Locating the pressure at which TaNbSe3 (P2_1/m) reached the desired volume per atom

For TaNbSe3 (P2_1/m), the aim was to find the pressure at which the volume per atom came to 19.953 Å³, to within 0.070 Å³. This was done by calculations with PBE, using GPAW 26.7.0. Calculations could be performed at 0, 2, 4 and 6 GPa, and at these settings alone.

The value obtained in the first run, at 6 GPa, was 19.157 Å³. The current result was too low. As pressure lowers the volume per atom, the setting was moved to 4 GPa, where the value came out at 19.528 Å³. By a linear estimate through the last two points, the target lay at about 1.7 GPa. At 2 GPa, the nearest setting that could be used, the result was 19.964 Å³. Since the value was within the tolerance, the search concluded, having required three runs in all.